The question here is at which biaxial strain in the (001) plane the minimum direct gap of LaNbO4 (C2/c) reaches 4.018 eV, within 0.020 eV. It is answered with PBEsol calculations in VASP 6.6.1. Calculations for this entry are available only at -1.5, 0, +1.5 and +3 %.

The first run, at -1.5 %, gives 3.697 eV. The opening run sat at the end of the available range and fell short of the target. Only one direction is left to try, so 0 % follows, with a result of 3.784 eV. Taking a straight line through the previous two runs, the target falls at about +4.0 %, and the closest setting that can be used, +3 %, produces 4.028 eV. This meets the target of 4.018 eV within the tolerance, and the search is complete.